The mean nearest-neighbour distance of Hf2N (rutile) is to be brought to 2.1854 Å (tolerance 0.0020 Å) by varying the biaxial strain in the (001) plane. Each run uses PBEsol in VASP 6.6.1. Available settings for the runs: -1, 0, +1 and +2 %. No other values can be run.

The first calculation, at 0 %, yields 2.2093 Å. The value is too high. Stretching a crystal usually moves its atoms apart, so the search moves to -1 %, which gives 2.1849 Å. The target was 2.1854 Å, and this result is within tolerance. Done.